## Finding the strain along [0001] under uniaxial stress at which Al7As6P (R3m) reaches a target mean nearest-neighbour distance

Which strain along [0001] under uniaxial stress gives Al7As6P (R3m) a mean nearest-neighbour distance of 2.468 Å, to within 0.001 Å? This is determined by calculations with PET-OMat-S in UPET. Only the settings -1.2, 0, +1.2 and +2.4 % are available for runs.

Run 1, at 0 %: 2.459 Å. Value too low. The correction follows from the fact that stretching a crystal usually moves its atoms apart, so +2.4 % is run next and gives 2.468 Å. This matches the target within tolerance. Two runs in total.